In this example, the question is which of 12 crystals that contain aluminium has a cohesive energy of 2.472 eV/atom, within 0.080 eV/atom. We calculate the cohesive energy for one candidate at a time, using Hartree-Fock in VASP 6.6.1. The structures used here were relaxed beforehand with a different method, r2SCAN. The following table shows the mean atomic mass of each candidate, known in advance.

| candidate | mean atomic mass (u) |
|---|---|
| AlAgSe2 (P3m1) | 73 |
| AlInSbAs (P3m1) | 85 |
| Li3Al2GaO6 (Cm) | 20 |
| Al3InP4 (Pmm2) | 40 |
| LiAlO2 (R3m) | 16 |
| AlP (wurtzite) | 29 |
| AlCuS2 (R-3m) | 39 |
| BeAl2SiN4 (I-42m) | 18 |
| Be2AlCuS4 (I-42m) | 30 |
| Al2In2SbAs3 (Amm2) | 79 |
| Al2O3 (R-3c) | 20 |
| Al3InAs4 (Amm2) | 62 |

Among crystals that contain aluminium, those with a higher mean atomic mass have mostly shown a lower cohesive energy in earlier results. That rule guides the choice here. To start, we calculate AlAgSe2 and obtain 1.981 eV/atom. That falls short, so the next candidate is Al3InAs4, with a lower mean atomic mass of 62 u. Its result is 2.104 eV/atom. A straight line through the last two results puts the target at a mean atomic mass of about 29 u. Among the crystals left, AlP comes nearest (29 u), and it gives 2.673 eV/atom. Next, we draw a straight line through the last two results. It meets the target near a mean atomic mass of 41 u, so we take Al3InP4, the closest remaining candidate at 40 u, and get 2.444 eV/atom. This is the crystal we were looking for, so the search is finished.